# Band gap of CsPbBr3 (cubic perovskite) as a function of pressure

Goal: the pressure where CsPbBr3 (cubic perovskite)'s band gap comes to 1.617 eV, within 0.020 eV. Calculations are done with PBE in FLEUR. We can run the calculation at 0, 0.5, 1 and 2 GPa only.

The first run is at 0 GPa. It gives 1.794 eV.

The first run sat at an end of the range. Its value was too high. So only the settings on one side are left. We try 1 GPa next and get 1.621 eV. The value lies within the tolerance, so we stop.